One of 10 crystals of space group Cm is to be found whose minimum direct gap is 1.036 eV, to within 0.050 eV. rev-vdW-DF2 calculations in Quantum ESPRESSO 7.5 treat one candidate at a time. Table: mean nearest-neighbour distance for each candidate, from earlier calculations.

| candidate | mean nearest-neighbour distance (Å) |
|---|---|
| Sc6Sn3Te11Se | 2.9096 |
| Ga5InTe6 | 2.6040 |
| B3PN2 | 1.5486 |
| Bi3SbTe4S2 | 2.9557 |
| PtSnSe2S2 | 2.4907 |
| WSeS | 2.4630 |
| Tl3AsSeS2 | 2.6282 |
| Ge2BiSb3Te8 | 2.9766 |
| Mo4Se5S3 | 2.4616 |
| MoTeSe | 2.6067 |

Since earlier results for crystals of space group Cm mostly pair a larger mean nearest-neighbour distance with a smaller minimum direct gap, the search is guided by the mean nearest-neighbour distance.

For Tl3AsSeS2, the first candidate, the minimum direct gap is 0.896 eV. Since the value is too low, the next candidate has a smaller mean nearest-neighbour distance: PtSnSe2S2, with 2.4907 Å. Result: 1.003 eV. The search is over: this is the crystal sought. Total: two runs.